Let's find the pressure at which the density of InCuO (P4_322) hits 6.22 g/cm³, within 0.04 g/cm³. We use MACE with MACE-MPA-0 for each run. The list of possible settings is short: 0, 1.5, 3, 4.5 and 6 GPa. Nothing outside that list can be run.

First we try 0 GPa. The result is 6.12 g/cm³. The result is too low. It helps to recall that pressure raises the density. Following that, we try 3 GPa, which gives 6.43 g/cm³. A straight line through the last two runs reaches the target at about 1.0 GPa. The nearest setting we can use is 1.5 GPa, and it gives 6.30 g/cm³. The settings 0 GPa and 1.5 GPa are next to each other, and the target of 6.22 g/cm³ falls between their results. Neither is close enough. The better of the two is 1.5 GPa, giving 6.30 g/cm³. If we join the two results with a straight line, it reaches the target at about 0.8 GPa.

Laid out in order, the runs look like this.

```
pressure (GPa)	density (g/cm³)
0	6.12
3	6.43
1.5	6.30
```